Which of 10 crystals that contain molybdenum has a formation energy of -0.76 eV/atom, within 0.10 eV/atom? The formation energy is calculated for one candidate at a time. The calculations use PBE in Quantum ESPRESSO. The table lists the mean atomic mass of each candidate. These values are already known.

```
candidate,structure,mean atomic mass (u)
TiNbMo2O8,C2/m,38
Mo5Ge3,I4/mcm,87
Hf2Mo2CN3,P3m1,75
RuMoN2,P-3m1,56
RuMo2,fluorite,98
WMo3,Cmmm,118
GaMo6Bi,Pm-3,107
ZrMoS2,Pmm2,63
Nb2WMoO8,Cmm2,49
Cu2MoSnS6,R3,53
```

Earlier results for crystals that contain molybdenum show a trend. Those with a higher mean atomic mass mostly have a higher formation energy. This guides the choice.

The first calculation is for Mo5Ge3. It gives a formation energy of -0.11 eV/atom. This lies above the target. A lower mean atomic mass should help. ZrMoS2 is taken next, with a mean atomic mass of 63 u. The result is -0.96 eV/atom. A linear estimate from the last two results gives a mean atomic mass of about 69 u. Hf2Mo2CN3 is nearest among those left. Its mean atomic mass is 75 u, and it gives -0.64 eV/atom. Consider where the search now stands. Judging by the results and the search rule, the wanted mean atomic mass lies between 63 u and 75 u. Every candidate still untried falls outside this interval. The best result so far is that of Hf2Mo2CN3. It reached -0.64 eV/atom. The search therefore closes without a match.